This search varies the share of As replaced by Sb for AlAs (zinc blende). The target is a mean nearest-neighbour distance of 2.5486 Å, give or take 0.0070 Å. The calculations use r2SCAN in VASP. Runs are possible only at 0, 25, 50, 75 and 100 %.

First run: at 75 %, the value is 2.5708 Å. The value is above the target. The direction is not yet known, so a second run follows at 25 %. It gives 2.4991 Å. By a linear estimate, the target lies at about 60 %. The next run is at 50 %, the nearest available setting. It yields 2.5365 Å. Between 50 % and 75 % the result passes the target of 2.5486 Å. Still, neither setting comes within the tolerance. We report 50 %, with 2.5365 Å, as the closest. The target would be reached at about 59 % on a straight line between them.